The question was which pressure gave ReMoSe4 (P-6m2) a density of 9.3 g/cm³, within 0.1 g/cm³. It was answered with calculations using PBE+D3(BJ) in VASP. Only the settings 0, 1.5, 3, 4.5 and 6 GPa were available for the runs.

The search began at 3 GPa, which gave 9.0 g/cm³. Because pressure raises the density, a result that was too low indicated which side to search next. The workflow ran 6 GPa and obtained 9.3 g/cm³. This was within the tolerance of the target, and the search ended after two runs.